Finding the biaxial strain in the (110) plane that gives NbP (I4_1md) a chosen volume per atom

The aim is to find the biaxial strain in the (110) plane at which NbP (I4_1md) has a volume per atom of 15.885 Å³, to within 0.040 Å³. Each trial setting is calculated with PBEsol using VASP 6.6.1. Runs are available at -1.5, -0.75, 0, +0.75 and +1.5 % and at no other settings.

We begin at 0 % and obtain 15.539 Å³.

The value obtained so far is too low. Since stretching a crystal usually gives it more volume, the next run uses +0.75 %, which gives 15.723 Å³.

The linear estimate from the last two runs is about +1.41 %. The nearest setting we can use is +1.5 %, and it gives 15.911 Å³.

With this result inside the tolerance, we stop after three runs.

The following table gathers the runs described above, kept in the order in which they were done.

```json
[
  {"strain (%)": 0, "volume per atom (Å³)": 15.539},
  {"strain (%)": 0.75, "volume per atom (Å³)": 15.723},
  {"strain (%)": 1.5, "volume per atom (Å³)": 15.911}
]
```